# Screening crystals of space group R-3m that contain oxygen for a target Young's modulus

We screen 12 crystals of space group R-3m that contain oxygen for a Young's modulus of 39.1 GPa, within 8.0 GPa, calculating one candidate after another with MACE-MPA-0 in MACE 0.3.16. From earlier calculations, the candidates have the following formation energies.

```
candidate,formation energy (eV/atom)
ZrNbO4,-2.93
AuSbO2,-0.74
Zr2CO,-1.84
RbKSn2O3,-1.56
La4Hf3TiO14,-3.69
AuPO2,-0.45
Ba2HfNbO6,-3.21
LiAg7O4,-0.38
LiGaO2,-2.11
Ca8ZnCdO10,-2.73
Zr4HfO10,-3.49
Zr5C2O3,-1.87
```

Among crystals of space group R-3m that contain oxygen, a higher formation energy has mostly gone with a lower Young's modulus in earlier results. The search uses this as a guide.

First, Ba2HfNbO6 is calculated: 209.9 GPa.

To lower the result, AuSbO2 is chosen for its higher formation energy of -0.74 eV/atom. It gives 42.8 GPa.

The result is within tolerance, and the search ends with this crystal after two runs.